### Matching a target effective hole mass among crystals of four elements

Candidates from a set of 15 crystals of four elements are calculated one at a time with WC in FLEUR, until one shows an effective hole mass of 0.784 mₑ within 0.050 mₑ. Before these calculations, the crystal structures are relaxed with PBE. Earlier calculations report the minimum direct gap of all candidates, and the table below summarises these values.

```
candidate           minimum direct gap (eV)
In2CdTe2Se2 (C2)                       0.62
Y2ScInN4 (I4/mmm)                      0.44
AlIn2AsP2 (P3m1)                       0.69
BaCd2AsP (P4mm)                        0.43
CaGaGeH (P3m1)                         0.66
Y2ScInN4 (R-3m)                        1.46
Cs2NaBiF6 (Fm-3m)                      5.10
ScAl2GaN4 (P3m1)                       2.73
YScAlN3 (P3m1)                         1.47
YSc2InN4 (P2/m)                        0.75
Y6ScInN8 (P2/m)                        0.46
La2YGaO6 (R-3)                         4.27
ZnPbTeSe (P3m1)                        0.85
Cs2AgAsCl6 (Fm-3m)                     2.25
ZrTiPb2O6 (I4/m)                       2.26
```

In earlier results for crystals of four elements, the effective hole mass is mostly larger where the minimum direct gap is larger. This guides which candidate we examine next.

Starting with BaCd2AsP, we find an effective hole mass of 0.331 mₑ.

The value falls short of the target, and we choose ZnPbTeSe, whose minimum direct gap is larger at 0.85 eV. It gives 0.376 mₑ.

The straight line through the last two results meets the target at a minimum direct gap of about 4.66 eV, so La2YGaO6, with 4.27 eV, comes next. It gives 1.289 mₑ.

A linear estimate from the last two points suggests a minimum direct gap near 2.38 eV. The closest remaining candidate is ZrTiPb2O6, at 2.26 eV, giving 0.750 mₑ.

With this result, the search finds the crystal that matches the target of 0.784 mₑ.